This section follows a search among 11 crystals of space group P31m for a shear modulus of 63 GPa, within 3 GPa, in which the candidates are calculated one at a time with r2SCAN in the unnamed plane-wave code. For each of the candidates, the mean nearest-neighbour distance has been determined in previous calculations. The values are as follows.

\begin{tabular}{lr}
\hline
candidate & mean nearest-neighbour distance (Å) \\
\hline
Si2SnC & 2.02 \\
SiSn5C6 & 2.05 \\
Al5InP6 & 2.38 \\
GaIn5N6 & 2.07 \\
Al6Sb3As2P & 2.48 \\
Al3GaIn2N6 & 1.94 \\
Cd5HgSeS5 & 2.56 \\
AlGa2In3N6 & 1.97 \\
AlGa2In3As6 & 2.51 \\
In6AsN5 & 2.20 \\
GaIn5As6 & 2.56 \\
\hline
\end{tabular}

Earlier results for crystals of space group P31m show that those with a larger mean nearest-neighbour distance mostly have a lower shear modulus. This guides the choice among the candidates. The search starts with AlGa2In3N6, and the result is 77 GPa. As the last result is too high, we move to GaIn5N6, whose mean nearest-neighbour distance is larger at 2.07 Å, and obtain 63 GPa. The value lies within the tolerance, so this is the crystal the search was meant to find.